The aim was a mean nearest-neighbour distance of 2.3619 Å for Si (diamond), within 0.0006 Å, by adjusting the strain along [001] under uniaxial stress. All runs were PBE calculations in VASP 6.6.1. The calculations can only be run at -1.6, -0.8, 0, +0.8 and +1.6 %.

To begin with I did a run at 0 % and got 2.3678 Å. So far the value had come out too high. As stretching a crystal usually moves its atoms apart, the sensible next step was -0.8 %, and that run gave 2.3649 Å.

Fitting a straight line to the last two runs points to about -1.63 %. The run at -1.6 %, as close to that as the settings allow, gave 2.3623 Å. That falls within the tolerance, so no further runs were needed.